Goal of this workflow: among 11 crystals of space group Cm, find one whose mean nearest-neighbour distance is within 0.02 Å of 2.69 Å. The candidates are calculated one at a time in SIESTA 5.4.2 at the LDA level.

We already have the mean atomic mass of all candidates. Here it is:

```
candidate,mean atomic mass (u)
AlBSbAs,58.6
Ti2Se3S,60.8
Cu4GeSnTe6,100.9
Ga4In2As5P,76.2
HfCu2SnO4,61.0
PtWTe4,148.2
AlGa4Sb2AsP2,68.6
HfSnSe2S2,86.5
Ga2AsN,57.1
GaInSb2,107.0
Zn3SeS2,56.5
```

In earlier results for crystals of space group Cm, the mean nearest-neighbour distance was mostly larger where the mean atomic mass was higher. We use that to pick the next candidate.

1. Our first calculation is for HfCu2SnO4, with a result of 2.08 Å.
2. We need to go up, so we try PtWTe4, whose mean atomic mass of 148.2 u is higher. The calculation gives 2.68 Å.

That matches 2.69 Å within the tolerance, so this crystal is the one, found after two runs.